**A target density among crystals of three elements**

Calculations with SevenNet-0 in SevenNet are run on one candidate at a time to find which of 12 crystals of three elements has a density of 2.410 g/cm³, within 0.400 g/cm³. The following table lists the candidates together with their mean atomic masses, which were available beforehand.

```
candidate,structure,mean atomic mass (u)
Ba3Zr2O7,I4/mmm,58.87
ZrHf5N6,P-6m2,88.98
HfGa2Ag,P4/mmm,106.45
GeSnO4,P2_1/m,42.56
Li2SO4,P2_1/c,15.71
Na2Ti3Cl8,R-3m,36.40
HfRhSn,P-62m,133.37
Y2Si2O7,P2_1/c,31.45
TiCrC2,R-3m,30.97
Sc2AlN3,Immm,26.49
MgZn5O6,P3m1,37.27
HfTiO4,P-42_1m,48.39
```

The choice of candidates followed a trend seen in earlier results for crystals of three elements, where a higher mean atomic mass mostly comes with a higher density.

A first calculation, for MgZn5O6, returns 4.999 g/cm³. Since the value lies above the target, the search moves to a lower mean atomic mass and takes Li2SO4 (15.71 u), which yields 2.115 g/cm³. This crystal is therefore the one the search was looking for, found after two runs.